At which biaxial strain in the (001) plane does the effective hole mass of BiI (C2/m) come to 0.567 mₑ, within 0.004 mₑ? Calculations with revPBE+D3 in SIESTA 5.4.2 give the answer. Keep in mind that runs exist for 0, +1.5, +3 and +4.5 % only.

The search begins with a run at +3 %. The result is 0.577 mₑ.

Too high. Since one point says nothing about the direction, we make a second run at +1.5 %, which gives 0.616 mₑ.

This step took us away from the target, so we go to the other side, to +4.5 %. The result is 0.566 mₑ.

The result lies within the tolerance, and no further runs are needed.

For reference, all of these runs are collected in the following table, in the order they were carried out.

```
strain (%)	hole mass (mₑ)
3	0.577
1.5	0.616
4.5	0.566
```